**Pressure needed for a target volume per atom in AlB4As2N3 (Cm)**

The pressure giving AlB4As2N3 (Cm) a volume per atom of 12.53 Å³ (within 0.06 Å³) is sought. Each run uses rev-vdW-DF2 in VASP. Runs are available only at 0, 1, 2, 3 and 4 GPa.

Start at 0 GPa. Result: 13.23 Å³. Value so far is too high. Since pressure lowers the volume per atom, the next setting is 2 GPa, which gives 12.50 Å³. That meets the tolerance. No further runs needed.